### Screening crystals of four elements for a target bulk modulus

The target is a bulk modulus of 75 GPa, within 4 GPa, among 8 crystals of four elements. The bulk modulus is obtained for one candidate at a time from PBEsol+D3(BJ)-ATM calculations in the unnamed plane-wave code. For each candidate, the formation energy has been obtained in earlier calculations. These values are as follows.

```
candidate           formation energy (eV/atom)
GaIn3SbP3 (R3m)                          -0.11
Ga2In2SbP3 (Cmm2)                        -0.14
AlGaIn2S6 (P-6m2)                        -0.75
KLaHf2O6 (P4/mmm)                        -3.36
AlGaIn2Se6 (P-6m2)                       -0.44
WMoSe2S2 (P-6m2)                         -0.86
Ga3InSbP3 (R3m)                          -0.19
AlGaIn2O6 (P-6m2)                        -2.11
```

Within crystals of four elements, earlier results show a lower bulk modulus mostly accompanying a higher formation energy, which guides the selection. The first candidate is AlGaIn2O6, whose bulk modulus comes out as 198 GPa. Since the value is too high, a candidate with a higher formation energy follows, namely GaIn3SbP3 with -0.11 eV/atom. The calculation gives 67 GPa. A straight line through the last two results puts the target at a formation energy of about -0.23 eV/atom. Ga3InSbP3 comes nearest among those left, at -0.19 eV/atom. It gives 74 GPa. This identifies the crystal sought, after three runs.